In this exercise we ask at which thickness of a film with (010) faces the electron affinity of MgHgS2 (Cm) reaches 4.056 eV, within 0.020 eV. We answer it with PBEsol calculations in the unnamed code. For this exercise, a calculation can be done at 4.1, 6.2, 8.2 and 10.3 Å, but not in between or beyond these values.

Our first try is at 4.1 Å, and it comes out at 3.958 eV. We began at one end of the range and got a value below the target. The search can only continue in one direction now. Trying 8.2 Å gives 4.327 eV. Now the target is bracketed by 4.1 Å and 8.2 Å. We pick 6.2 Å, between the two, and get 4.056 eV. This is within the tolerance, so the search ends here.